At which pressure does Li3P (P6_3/mmc) have a lattice parameter a of 4.1340 Å? We accept a deviation of 0.0100 Å. The calculations use LDA in ABINIT. The available settings are 0, 3, 6, 9 and 12 GPa. No other values can be used.

Run 1 is at 6 GPa. We get 3.9953 Å. So far the result is too low. We use a known fact here: pressure usually shortens the lattice parameters. This points to 0 GPa, which gives 4.1372 Å.

This lies within the tolerance. The search took two runs. An interpolation between the runs puts exactly 4.1340 Å at about 0.14 GPa.